At which biaxial strain in the (0001) plane does the minimum direct gap of YGa3O6 (R3) come to 3.09 eV, within 0.01 eV? Calculations with PBE, carried out in the unnamed plane-wave code, are used to answer this. A run may be performed at each of the settings -3, -2, -1 and 0 %, but at no other setting.

The first run, at 0 %, gives 2.85 eV. The first run, at the extreme setting, gave a value that was too low, which leaves only one direction open. The run at −1 % comes next and yields 3.00 eV. Taking the last two runs and assuming a straight line, the target is expected near −1.6 %. The nearest possible setting is −2 %, and it gives 3.05 eV. The straight line through the two most recent results meets the target at roughly −2.8 %. At −3 %, the nearest setting available, the result is 3.09 eV. This result is acceptable within the tolerance, which ends the search.